# Finding the biaxial strain in the (0001) plane at which AlGa2PN2 (P3m1) reaches a target mean nearest-neighbour distance

The question for AlGa2PN2 (P3m1) is this: at which biaxial strain in the (0001) plane does its mean nearest-neighbour distance come to 2.029 Å, within 0.001 Å? Calculations with PBE in the unnamed plane-wave code will tell us. The only settings at which we can run the calculation are -1.5, -0.75, 0, +0.75 and +1.5 %.

Our first run is made at 0 % and returns 2.023 Å. To correct a value that is too low, we use the fact that stretching a crystal usually moves its atoms apart. It points to +0.75 % as the next setting, for which we find 2.026 Å. The straight line through the two most recent runs crosses the target at about +1.50 %. Taking the closest available setting, +1.5 %, we find 2.029 Å. That falls within the tolerance, so no further runs are needed, and the search is complete after three runs.